Task: among 12 crystals of three elements, find one with a minimum direct gap of 4.74 eV (tolerance 0.10 eV). Method: rSCAN, in GPAW 26.7.0, one candidate per run. The crystal structures were relaxed beforehand with r2SCAN. The table gives the known mean atomic mass of each candidate.

| candidate | mean atomic mass (u) |
|---|---|
| Si4GeSn (P3m1) | 50.6 |
| AlAgS2 (P-4m2) | 49.7 |
| TiSi2O6 (C222) | 22.2 |
| Ag3SCl (R3) | 78.2 |
| Ag3SI (R3) | 96.5 |
| Cu2HgI4 (I-42m) | 119.3 |
| CsPbI3 (Pnma) | 144.2 |
| Cs2PtBr6 (Fm-3m) | 104.5 |
| Cd2TeSe (I-42d) | 107.8 |
| CsCdBr3 (cubic perovskite) | 97.0 |
| KBrO3 (R3m) | 33.4 |
| TeSeO4 (Ima2) | 45.1 |

Earlier results for crystals of three elements show that those with a higher mean atomic mass mostly have a smaller minimum direct gap. This guides the choice among the candidates.

First candidate: KBrO3, with a minimum direct gap of 4.06 eV. Since the last result is too low, the next candidate has a lower mean atomic mass: TiSi2O6, at 22.2 u, giving 4.71 eV. This meets the target of 4.74 eV, so the search ends with this crystal.